**A search of crystals of three elements for a prescribed Debye temperature**

Calculations with PBEsol in the unnamed plane-wave code are used to find, among 10 crystals of three elements, one with a Debye temperature of 266 K within 20 K. Each calculation treats a single candidate. From earlier calculations, the mean nearest-neighbour distance of the candidates is as follows.

| candidate | structure | mean nearest-neighbour distance (Å) |
|---|---|---|
| Zn2AsH | P4/mmm | 2.139 |
| TiSiO4 | Cmmm | 1.825 |
| Hf2GaC | R-3m | 2.415 |
| TiIr2Mo5 | P-4m2 | 2.522 |
| SrGeO3 | cubic perovskite | 2.059 |
| Fe6Si2B | P-62m | 2.233 |
| Ni2SnBi | P-3m1 | 2.569 |
| SrNbO3 | cubic perovskite | 2.175 |
| HfSnO4 | Pmn2_1 | 2.071 |
| SrPb3O4 | Pm-3m | 2.582 |

Among crystals of three elements, a larger mean nearest-neighbour distance has mostly gone with a lower Debye temperature in earlier results, and the choice is made accordingly.

Starting with SrGeO3, one obtains 669 K.

Too high a result calls for a larger mean nearest-neighbour distance. The candidate Ni2SnBi, at 2.569 Å, gives 277 K.

This is the crystal that was looked for, and the search stops here.